For Al2AsP (P3m1), we looked for the biaxial strain in the (0001) plane at which the mean nearest-neighbour distance was 2.3805 Å, give or take 0.0020 Å. We ran GFN1-xTB in tblite at one setting after another. We could only run calculations at -2, -1, 0, +1 and +2 %, so we limited the search to these settings.

At 0 %, the first calculation gave 2.3907 Å.

At this point the value was too high. We knew that stretching a crystal usually moves its atoms apart, so we chose -1 % as the next setting, on the side that this pointed to. It gave 2.3809 Å. This was within the tolerance, so the search stopped here.